Tuning the surface energy of Si3C (R3m) by thickness of a film with (11-20) faces

The study seeks the thickness of a film with (11-20) faces at which Si3C (R3m) has a surface energy of 0.93 J/m², within 0.01 J/m². We run PET-MAD-S 1.6 in UPET 0.3.1 to find it. Runs are available at 4.9, 6.6, 8.2 and 9.9 Å and at no other setting.

Our first run uses 6.6 Å and returns 1.05 J/m².

The result is too high. One point does not fix the direction, so we test 4.9 Å, which yields 1.21 J/m².

The last change takes the value away from the target, so we calculate at 9.9 Å, on the other side, and get 0.93 J/m².

This falls inside the tolerance, and no further run is needed.

The following table records all runs of this study in the sequence in which we perform them.

| thickness (Å) | surface energy (J/m²) |
|---|---|
| 6.6 | 1.05 |
| 4.9 | 1.21 |
| 9.9 | 0.93 |